This search went through 15 crystals of space group P31m to find one with a band gap of 4.865 eV, within 0.200 eV, with the band gap obtained for each candidate in turn from HSEsol calculations in VASP 6.6.1. Structural relaxation had been carried out earlier with PBEsol, and the relaxed structures were used as given.

The following table lists the mean atomic mass, already known for each candidate.

| candidate | mean atomic mass (u) |
|---|---|
| Sc2AlB3N6 | 19.4 |
| ScAl2B3N6 | 17.9 |
| Al6SeC3S2 | 28.4 |
| Mg3ZnCd2Se3S3 | 58.0 |
| MgZn3Cd2O6 | 45.1 |
| YSc3Ga3In2Sb9 | 97.7 |
| Si9GeSn2 | 46.9 |
| Cd3Hg3TeSe2S3 | 110.1 |
| In6SbAs5 | 98.8 |
| ScAl2Ga3N6 | 32.7 |
| Hg6Te3SeS2 | 144.1 |
| Sc2AlGa3P6 | 42.7 |
| Cd3Hg3Te2SeS3 | 114.1 |
| Si9Ge2Sn | 43.1 |
| Sc2AlGa3N6 | 34.2 |

Previous results for crystals of space group P31m pointed to a smaller band gap in those with a higher mean atomic mass, and this served as the guide for the search.

First, Sc2AlGa3N6 was calculated, giving a band gap of 3.765 eV.

With the result too low, we chose ScAl2B3N6, whose mean atomic mass of 17.9 u was lower. Its calculation gave 4.823 eV.

This was the crystal in question, found after two runs.